A series of PET-OMat-S calculations in UPET was undertaken to establish the pressure at which the lattice parameter c of TiNb3N4 (R-3m) lies within 0.0090 Å of 31.2502 Å. It should be noted that results can be obtained only at 0, 1.5, 3 and 6 GPa.

The initial run was made at 3 GPa and produced 31.1553 Å.

It is established that pressure usually shortens the lattice parameters. Given that the value so far is too low, the next setting to examine is 1.5 GPa, and its result is 31.2005 Å.

On a straight-line estimate through the last two results, the target lies at about −0.1 GPa. The next run was therefore made at 0 GPa, the nearest possible setting, and gave 31.2473 Å.

The search is therefore complete, having required three runs in total.